We search 13 crystals of space group P1 that contain phosphorus for a band gap of 1.67 eV. The tolerance is 0.07 eV. Candidates are calculated one after the other with PBE in the unnamed code. Earlier calculations give the volume per atom of each candidate:

| candidate | volume per atom (Å³) |
|---|---|
| In7Sb3As3P | 31.9 |
| Al7Sb3As3P | 25.7 |
| TiVP4O14 | 13.4 |
| Al2Ga8Sb6AsP3 | 26.3 |
| Mg2Zn2Si4P3N5 | 13.9 |
| Al5InSbAs3P2 | 24.4 |
| MgZnSi2P3N | 17.5 |
| AlIn5SbAs3P2 | 28.4 |
| Ga7Sb3As2P2 | 25.2 |
| AlGa4Sb3AsP | 26.6 |
| AlIn5SbAs3PN | 26.3 |
| Al2In4As5P | 26.8 |
| Al3In3Sb2AsP3 | 26.7 |

For crystals of space group P1 that contain phosphorus, volume per atom and band gap mostly move in opposite directions in earlier results. A larger volume per atom therefore suggests a smaller band gap.

A first calculation, for Al5InSbAs3P2, gives 1.15 eV. Since the value is too low, we try MgZnSi2P3N. Its volume per atom of 17.5 Å³ is smaller. The result is 1.43 eV. Since this is too low, a crystal with a smaller volume per atom is taken next: Mg2Zn2Si4P3N5, with a volume per atom of 13.9 Å³, which gives 1.78 eV. The search ended without a match. The results so far and the search rule place the wanted volume per atom between 13.9 Å³ and 17.5 Å³. No untried candidate falls in that range. The closest result was that of Mg2Zn2Si4P3N5, at 1.78 eV.